### Which of the crystals of space group P6_3mc has the wanted band gap

Question: which of 12 crystals of space group P6_3mc has a band gap of 2.09 eV, within 0.07 eV? Band gap was calculated one candidate at a time with PBE+D3 in CP2K.

Each candidate already has a calculated volume per atom from earlier work. These are the values:

```
candidate  volume per atom (Å³)
H4NF                      10.02
ZnSe                      22.89
GaInSe2                   27.64
CdS                       25.33
SnO2                      13.13
SiSnC2                    13.31
GaInS2                    24.17
ZnS                       19.61
ZnO                       12.30
SiPbC2                    14.41
HgTe                      35.76
SnSeS                     25.23
```

For crystals of space group P6_3mc, previous results show a trend: larger volume per atom, mostly smaller band gap. The choice of candidates follows it.

1. Starting with SnSeS, the band gap comes out as 0.60 eV.
2. Since the value is too low, a smaller volume per atom is needed. ZnS, with 19.61 Å³, gives 2.11 eV.

This crystal meets the target within the tolerance. Total: two runs.